The task is to find the thickness of a film with (0001) faces at which Zr (P6/mmm) has a density of states near the Fermi level of 1.235 states/eV per atom. A deviation of 0.020 states/eV per atom is allowed. Each run uses PBE in FLEUR. Settings in between cannot be run. The allowed settings are 5.2, 8.4, 11.5 and 14.7 Å.

The first run is at 8.4 Å. It gives 1.388 states/eV per atom. The value is too high. To find the direction, we try 5.2 Å. This gives 1.598 states/eV per atom. The result drifted from the target. So we turn around and run at 14.7 Å. It gives 1.135 states/eV per atom. The target lies between the results at 8.4 Å and 14.7 Å. So the next run is at 11.5 Å, between the two. It gives 1.228 states/eV per atom. The tolerance is met. The search took four runs in total.